Strain normal to the plane of TiAlNi2 (Heusler) as a function of biaxial strain in the (001) plane

The aim here is to find the biaxial strain in the (001) plane at which TiAlNi2 (Heusler) has a strain normal to the plane of -1.35 %, give or take 0.20 %. Each run uses PBEsol in Quantum ESPRESSO. For this, the options are -1.6, -0.8, +0.8 and +1.6 %, with nothing outside that list.

At -1.6 %, the first result is 2.30 %.
+0.8 % comes next, because the value is too high and a crystal that is stretched in a plane usually gets thinner across it. This run gives -0.97 %.
Still not far enough, although the direction was right. At +1.6 %, the result is -1.95 %.
None of the available settings works. Results for +0.8 % and +1.6 % lie on either side of -1.35 %, and there is no setting in between. Of the two, +0.8 % is closer at -0.97 %, and a straight-line estimate reaches -1.35 % at about +1.11 %.

All of the runs above appear in the following table, in order of execution.

| strain (%) | normal strain (%) |
|---|---|
| -1.6 | 2.30 |
| 0.8 | -0.97 |
| 1.6 | -1.95 |